**Ti (hcp): control of the volume per atom by variation of the biaxial strain in the (11-20) plane**

The question addressed here is which biaxial strain in the (11-20) plane yields a volume per atom of 17.400 Å³ for Ti (hcp), within 0.010 Å³. It is answered by r2SCAN calculations in VASP 6.6.1. Runs can be carried out at -0.5, 0, +0.5 and +1 % and at no other settings.

At 0 %, a value of 17.307 Å³ is obtained. It is known that stretching a crystal usually gives it more volume. With the value so far too low, +1 % was therefore calculated next, giving 17.511 Å³. The last two runs define a straight line that meets the target near +0.46 %. The closest setting that can be used is +0.5 %, which gives 17.406 Å³. The target value, 17.400 Å³, is thus reached within the tolerance, and the search was stopped.